**Screening crystals of space group P31m that contain nitrogen for a given band gap**

Which of 10 crystals of space group P31m that contain nitrogen has a band gap of 0.6 eV, within 0.1 eV? Candidates are calculated one at a time with PBEsol in CP2K 2026.2. Each candidate is listed below with its known mean atomic mass.

```
candidate     mean atomic mass (u)
TaWCN                           98
YSc3Al3In2N9                    37
Y2Ga3InN6                       49
TaNbCN                          75
TaVCN                           64
Al3Ga3As5N                      57
Ga5InN6                         46
ScAl2In3N6                      44
Sc5AlN6                         28
Y2Sc3Al3InN9                    35
```

Earlier results for crystals of space group P31m that contain nitrogen show that those with a higher mean atomic mass mostly have a smaller band gap. This was used to guide the choice.

The search begins with Y2Ga3InN6, which gives 0.9 eV.

Since the value is too high, the next candidate should have a higher mean atomic mass. Al3Ga3As5N (57 u) is chosen and gives 0.5 eV.

The result matches the target of 0.6 eV, so this is the crystal sought. The search took two runs.